## Matching a target effective hole mass within crystals that contain cadmium

10 crystals that contain cadmium are candidates. Target effective hole mass: 0.276 mₑ, within 0.010 mₑ. Each is calculated in turn with OFR2 in VASP 6.6.1.

Earlier calculations give the band gap of each candidate:

```
candidate      structure  band gap (eV)
Cd4Te2SeS             Cm          0.673
CdSiP2             I-42d          1.419
ScCdPS               R3m          1.982
MgCd2HgSe4         I-42m          0.862
Cd4TeSeS2             Cm          0.622
Mg2Zn2CdTe5        I-4m2          1.666
CdPb2SeS2          P-3m1          0.722
Mg2Zn2CdSe5        I-4m2          1.666
Cd6SeS5             P3m1          0.892
CdSe         zinc blende          0.750
```

Among crystals that contain cadmium, a larger band gap has mostly gone with a larger effective hole mass in earlier results. The choice follows this. Start with ScCdPS. Its effective hole mass is 1.807 mₑ. The result is too high, so Cd4TeSeS2 follows, its band gap smaller at 0.622 eV. Result 0.275 mₑ. That meets the target. The search ends with this crystal after two runs.